# Target maximum zone-centre phonon frequency without LO shift within crystals of three elements

Sought among 14 crystals of three elements: a maximum zone-centre phonon frequency without LO shift of 248 cm⁻¹, within 20 cm⁻¹. Candidates are calculated one at a time with r2SCAN in VASP 6.6.1.

Earlier calculations give the mean nearest-neighbour distance of each candidate:

```
candidate                  mean nearest-neighbour distance (Å)
MgSiO3 (R32)                                            1.8359
BaMoO3 (cubic perovskite)                               2.1872
MgSiAs2 (P3m1)                                          2.3755
CaPd2As2 (I4/mmm)                                       2.6505
BeSnAs2 (I-42d)                                         2.3643
AlWS4 (Cmmm)                                            2.3512
Mg2SeS (P3m1)                                           2.4797
Al2InBi3 (P3m1)                                         2.7884
Mg2AuAs (Heusler)                                       2.8847
Ca3BiN (Pm-3m)                                          2.6502
Al2CO (P-4m2)                                           1.9239
ScNiP (half-Heusler)                                    2.4493
VAlFe2 (Heusler)                                        2.4499
Ga2CdSe4 (I-4)                                          2.4559
```

Earlier results for crystals of three elements show that a larger mean nearest-neighbour distance mostly goes with a lower maximum zone-centre phonon frequency without LO shift. This guides the choice of candidates.

For VAlFe2, the first candidate, maximum zone-centre phonon frequency without LO shift is 394 cm⁻¹.

The result is too high, which points to a larger mean nearest-neighbour distance. The next candidate is therefore CaPd2As2, with a mean nearest-neighbour distance of 2.6505 Å, and it gives 239 cm⁻¹.

The search ends with CaPd2As2 at 239 cm⁻¹, meeting 248 cm⁻¹ after two runs.